Selection by maximum zone-centre phonon frequency without LO shift within crystals that contain gallium

Among 14 crystals that contain gallium, a crystal is sought whose maximum zone-centre phonon frequency without LO shift lies within 40.00 cm⁻¹ of 269.43 cm⁻¹. The maximum zone-centre phonon frequency without LO shift is obtained candidate by candidate from WC calculations in GPAW 26.7.0.

The candidates and their mean nearest-neighbour distances, as known from earlier calculations, are summarised below.

| candidate | mean nearest-neighbour distance (Å) |
|---|---|
| GaBN2 (R3m) | 1.65 |
| Ga3AlAs4 (P-43m) | 2.46 |
| AlGaB2P4 (P-42m) | 2.11 |
| GaAg (CsCl type) | 2.80 |
| Ga2AsP (R3m) | 2.40 |
| GaSb (wurtzite) | 2.64 |
| AlGaBiSb (P3m1) | 2.69 |
| Ga5As4P (I-4) | 2.42 |
| GaAs (wurtzite) | 2.46 |
| AlGaSbP (P3m1) | 2.45 |
| GaIr (CsCl type) | 2.63 |
| BaGaGeH (P3m1) | 2.16 |
| LaAlGa (P-6m2) | 2.79 |
| LaGa6 (Pm-3m) | 2.57 |

The choice among the candidates draws on earlier results for crystals that contain gallium, in which those with a larger mean nearest-neighbour distance mostly have a lower maximum zone-centre phonon frequency without LO shift.

The first candidate is GaBN2, whose maximum zone-centre phonon frequency without LO shift comes out as 1091.51 cm⁻¹.

Since the value exceeds the target, the next candidate was chosen with a larger mean nearest-neighbour distance. This is GaAs, at 2.46 Å, and the result was 268.03 cm⁻¹.

This crystal is therefore the one sought, and the search is concluded after two runs.